### Adjustment of biaxial strain in the (0001) plane to reach the required volume per atom of Zr2CN (R-3m)

For Zr2CN (R-3m), the biaxial strain in the (0001) plane was sought at which the volume per atom equalled 12.71 Å³ to within 0.01 Å³. All runs used PBE in VASP 6.6.1. Runs were possible only at 0, +0.5, +1 and +1.5 %.

A first calculation at 0 % returned 12.62 Å³.

Because stretching a crystal usually gives it more volume, and because the value so far was too low, the search continued with +0.5 %. This run gave 12.71 Å³. That value lay within the tolerance, and the search was closed.